## Looking through crystals with the Heusler structure for a target elastic constant C44

The goal here is to find, among 11 crystals with the Heusler structure, a crystal with an elastic constant C44 of 50 GPa, within 2 GPa. Each candidate is calculated separately with PET-OMAD-S in UPET.

The volume per atom of each candidate is known from earlier calculations and is listed below.

| candidate | volume per atom (Å³) |
|---|---|
| YAg2Sn | 20.6 |
| Ga2CoRu | 12.4 |
| YInPd2 | 18.7 |
| LiNi2Sn | 12.9 |
| HfInCu2 | 15.8 |
| TiZnAg2 | 15.7 |
| Ga2IrRu | 13.5 |
| YInCu2 | 17.5 |
| Al2CoCu | 12.0 |
| Ga2RhRu | 13.3 |
| LiIn2Pd | 17.3 |

Earlier results for crystals with the Heusler structure show that those with a larger volume per atom mostly have a lower elastic constant C44. We use this to guide the choice of the next candidate.

We begin with Ga2RhRu. Its elastic constant C44 comes out as 97 GPa.

That is too high. Moving to a larger volume per atom, we take YInPd2, whose volume per atom is 18.7 Å³. Its result is 39 GPa.

Drawing a straight line through the previous two points, the target should be near a volume per atom of 17.7 Å³. The nearest remaining candidate is YInCu2, at 17.5 Å³, which gives 44 GPa.

From a linear estimate, a volume per atom of about 16.1 Å³ should hit the target. Of the remaining crystals, HfInCu2 is closest at 15.8 Å³, and its result is 70 GPa.

The linear estimate from the last two results is a volume per atom of about 17.1 Å³. The closest remaining candidate is LiIn2Pd, with 17.3 Å³, and it yields 53 GPa.

The search ends without finding the crystal. As the rule guiding the search and the results so far suggest, its volume per atom should be between 17.3 Å³ and 17.5 Å³. No candidate that has not yet been tried lies in this interval. Of the crystals computed, LiIn2Pd gave the closest value, 53 GPa.